# Finding the biaxial strain in the (11-20) plane that gives ZrB2 (P6/mmm) a chosen Drude plasma energy

We want to know at which biaxial strain in the (11-20) plane the Drude plasma energy of ZrB2 (P6/mmm) comes to 4.51 eV, allowing a deviation of 0.01 eV. Calculations with r2SCAN in the unnamed plane-wave code give the answer. The set of allowed settings is limited to -2.4, -1.6, -0.8 and 0 %.

As a starting point, we take -1.6 %. The result is 4.59 eV.
We are above the target, but one run cannot tell us the direction. A second run at -0.8 % gives 4.53 eV.
That step was in the right direction, but short of the target. A run further on, at 0 %, gives 4.51 eV.
At 0 %, with 4.51 eV, the 4.51 eV target is met after three runs.